### Finding a target maximum zone-centre phonon frequency without LO shift among crystals of three elements

The question is which of 12 crystals of three elements has a maximum zone-centre phonon frequency without LO shift of 334.56 cm⁻¹, within 20.00 cm⁻¹. We calculate the maximum zone-centre phonon frequency without LO shift one candidate at a time with PET-OMat-S+D3(BJ) in UPET.

From earlier calculations, the candidates have the following values of bulk modulus:

| candidate | structure | bulk modulus (GPa) |
|---|---|---|
| Sr3AsCl3 | Pm-3m | 35.1 |
| MgSiN2 | R3m | 158.2 |
| KBaI3 | Pnma | 11.5 |
| LaLuO3 | P-6m2 | 107.9 |
| Ca6SeS5 | P-62m | 57.6 |
| PtSnS4 | P2/m | 47.9 |
| Zr4Se3S5 | P3m1 | 39.5 |
| ScInSe3 | P3m1 | 37.4 |
| Cd4SnS6 | Cc | 37.1 |
| CsCdP | P4/nmm | 24.7 |
| Cd5Te4Se | I-4 | 41.5 |
| ZnHg2S3 | I-4m2 | 61.3 |

Within crystals of three elements, the maximum zone-centre phonon frequency without LO shift is mostly higher when the bulk modulus is higher, based on earlier results. We lean on that here.

Our first run is on ScInSe3, which gives 264.99 cm⁻¹. We fell short, so the next pick has a higher bulk modulus. That is PtSnS4, with 47.9 GPa, giving 337.04 cm⁻¹. This is the crystal we were looking for, so the search stops after two runs.